Finding the biaxial strain in the (001) plane at which Ti3SiO8 (P2/m) reaches a target effective hole mass

This section seeks the biaxial strain in the (001) plane that brings the effective hole mass of Ti3SiO8 (P2/m) to 3.119 mₑ, within 0.200 mₑ. The calculations are done with LAK in VASP 6.6.1. All calculations start from structures relaxed earlier with PBEsol. Within this work, runs are possible at -3.6, -2.4, -1.2 and 0 % and at no other settings.

The first run, at −3.6 %, gives 5.545 mₑ. A value that is too high at an end of the range leaves just one direction to go. So the search moves to −1.2 %. This run gives 2.213 mₑ.

A straight line through the last two runs reaches the target at about −1.9 %. The nearest available setting is −2.4 %, and it gives 3.044 mₑ. This is within the tolerance, so the search ends here.

The table below lists all runs described above, in the order in which they were carried out.

```
strain (%)  hole mass (mₑ)
−3.6                 5.545
−1.2                 2.213
−2.4                 3.044
```